Finding a crystal with a chosen bulk modulus among crystals of space group Fm-3m that contain palladium

Among 11 crystals of space group Fm-3m that contain palladium, a crystal is sought whose bulk modulus is 202.44 GPa, within 7.00 GPa. Each candidate is calculated in turn with PBEsol, using VASP 6.6.1.

Earlier calculations give the formation energy of each candidate, listed below.

| candidate | formation energy (eV/atom) |
|---|---|
| TiPd7 | −0.3312 |
| Cs2PdCl6 | −1.2864 |
| Cs2PdF6 | −2.1736 |
| Pd6SnPb | −0.4165 |
| Au7Pd | −0.0423 |
| Fe3Pd | 0.1146 |
| LiPd7 | −0.1505 |
| Cu6AuPd | −0.0800 |
| Pd7Sb | −0.2445 |
| Ba2ZrPdO6 | −2.5169 |
| Sr2ZrPdO6 | −2.4944 |

Among crystals of space group Fm-3m that contain palladium, a higher formation energy has in earlier results mostly gone with a higher bulk modulus. The search makes use of this.

The first candidate is Ba2ZrPdO6, whose bulk modulus comes out as 167.33 GPa. The value lies below the target. The next candidate has a higher formation energy: Cs2PdF6, at −2.1736 eV/atom, which gives 17.28 GPa. With Cs2PdF6, the value moved the wrong way, despite the guide. The formation energy does not account for everything, and further candidates are calculated. Since the result is too low, Fe3Pd is chosen next for its higher formation energy of 0.1146 eV/atom. The result is 196.38 GPa. The target is met by Fe3Pd, with a value of 196.38 GPa.